Calculations with SevenNet-l3i5 in SevenNet 0.13.0 are used to find the pressure at which the mean nearest-neighbour distance of Al2Ga4P3N3 (P3m1) equals 2.086 Å to within 0.002 Å. No settings other than 0, 3, 6 and 9 GPa can be run.

The initial calculation is made at 0 GPa and returns 2.102 Å. The result so far is too high, and pressure usually brings the atoms closer together. On that basis the search continues with 3 GPa, which returns 2.087 Å. That meets the target of 2.086 Å within the set tolerance, so no further runs are needed.